I wanted to know at which biaxial strain in the (0001) plane the strain normal to the plane of TaNb4P5 (P-6m2) reaches 0.70 %, within 0.20 %. I answered this with calculations using PBEsol in VASP. Only the settings -2, -1, +1 and +2 % are open to calculation here.

A first calculation at +2 % gives -1.61 %. The current value is too low. From physics, a crystal that is stretched in a plane usually gets thinner across it. The next setting is therefore +1 %, and there the value is -0.84 %. A straight line through the last two runs reaches the target at about -1.0 %. The nearest setting available is -1 %, which gives 0.69 %. This is within the tolerance, so I ended the search here.